## Search for a target volume per atom among crystals of space group P6_422

Calculations with PBE in VASP were used to find which of 12 crystals of space group P6_422 has a volume per atom of 32.379 Å³, within 0.800 Å³. We calculated one candidate at a time. The mean atomic mass of each candidate is already known and is listed below.

```json
[
  {"candidate": "MgTe", "mean atomic mass (u)": 76.0},
  {"candidate": "WSi2", "mean atomic mass (u)": 80.0},
  {"candidate": "CdTe", "mean atomic mass (u)": 120.0},
  {"candidate": "MoSi2", "mean atomic mass (u)": 50.7},
  {"candidate": "ZnTe", "mean atomic mass (u)": 96.5},
  {"candidate": "BSbO4", "mean atomic mass (u)": 32.8},
  {"candidate": "ZnO", "mean atomic mass (u)": 40.7},
  {"candidate": "TiO2", "mean atomic mass (u)": 26.6},
  {"candidate": "HgTe", "mean atomic mass (u)": 164.1},
  {"candidate": "MgFe3B2", "mean atomic mass (u)": 35.6},
  {"candidate": "SiO2", "mean atomic mass (u)": 20.0},
  {"candidate": "VSi2", "mean atomic mass (u)": 35.7}
]
```

In earlier results for crystals of space group P6_422, crystals whose mean atomic mass is higher mostly have a larger volume per atom. We rely on this trend when selecting candidates.

ZnO was calculated first and gave a volume per atom of 11.111 Å³. The last result fell short of the target. We therefore moved to a higher mean atomic mass and calculated HgTe (164.1 u), obtaining 32.922 Å³. It is therefore the crystal that was looked for. The search required two runs.